**Effect of share of Sb replaced by As on the lattice parameter a of Bi2Sb2Te3Se3 (Cm)**

We want the share of Sb replaced by As at which Bi2Sb2Te3Se3 (Cm) has a lattice parameter a of 7.0848 Å, to within 0.0100 Å. The runs below use PBE+D3(BJ) in VASP. For this question, the choice is limited to 0, 25, 50, 75 and 100 %, since those are the only settings at which runs are possible.

Run 1 is at 75 % and yields 7.1419 Å. Too high. One run is not enough to know which way to go, so the next run is at 100 %. It gives 7.0877 Å. That meets the target within the tolerance, which ends the search after two runs.